**Selecting from crystals of space group I-4m2 by formation energy**

Among 16 crystals of space group I-4m2, one with a formation energy of −1.434 eV/atom is sought. The tolerance is 0.100 eV/atom. Candidates are calculated one after another with LDA in the unnamed plane-wave code.

Each candidate appears below with its known mean atomic mass.

```
candidate   mean atomic mass (u)
CdPbSeS                   107.66
MnO                        35.47
LaNbSi2O8                  34.66
FeO                        35.92
Si12Sn3C                   44.07
LaNbSiGeO8                 38.38
YNbSiGeO8                  34.21
Fe2SeO                     51.66
Si2Sn3C                    70.72
GeSn3C2                    75.46
Sc2SeO2                    40.18
ScNbSiGeO8                 30.55
ZrHfO4                     55.62
SrTiNiAs2                  68.80
Si2Pb3C                   114.96
NbAlSiGeO8                 29.05
```

Within crystals of space group I-4m2, the formation energy is mostly higher where the mean atomic mass is higher. This rule from earlier results directs the search.

1. Candidate 1 is Si12Sn3C, with a formation energy of 0.259 eV/atom.
2. The value is above the target. The next candidate should have a lower mean atomic mass. NbAlSiGeO8 has 29.05 u, and it gives −2.719 eV/atom.
3. A linear estimate from the last two results gives a mean atomic mass of about 35.53 u. The closest remaining candidate is MnO, with 35.47 u. Its result is −1.379 eV/atom.

The tolerance is met. The search ends after three runs.